Which of 10 crystals of space group C2/m has a Debye temperature of 520.60 K, within 10.00 K? We calculate the Debye temperature for one candidate at a time with SevenNet-l3i5 in SevenNet. The table below gives the mean nearest-neighbour distance for each candidate, as obtained in earlier calculations.

| candidate | mean nearest-neighbour distance (Å) |
|---|---|
| ZnAl4SnO8 | 1.907 |
| Na2ZnGeO4 | 2.074 |
| Fe2Ni5 | 2.470 |
| Sr2RuBiO6 | 2.133 |
| Hf4Ti4C5 | 2.178 |
| Na6ZnAlSn | 2.971 |
| Ti3VO8 | 1.954 |
| Co2Rh3Ru | 2.589 |
| La2YAu3O6 | 2.120 |
| Co5Cu | 2.452 |

To choose the next candidate, we rely on a trend seen in earlier results for crystals of space group C2/m: a larger mean nearest-neighbour distance mostly comes with a lower Debye temperature.

We start with ZnAl4SnO8, which gives 565.67 K.

Too high, so we move to a larger mean nearest-neighbour distance and try Ti3VO8 (1.954 Å). Its result is 703.92 K.

The rule of thumb fails for Ti3VO8, whose result lies further from the target. So the mean nearest-neighbour distance is not all that counts. We continue. To bring the result down, we choose Hf4Ti4C5, whose mean nearest-neighbour distance is larger at 2.178 Å. The calculation gives 414.27 K.

The straight line through the last two results meets the target at a mean nearest-neighbour distance of about 2.096 Å, so Na2ZnGeO4, with 2.074 Å, comes next. It gives 515.73 K.

This is the crystal we were looking for, and the search ends here.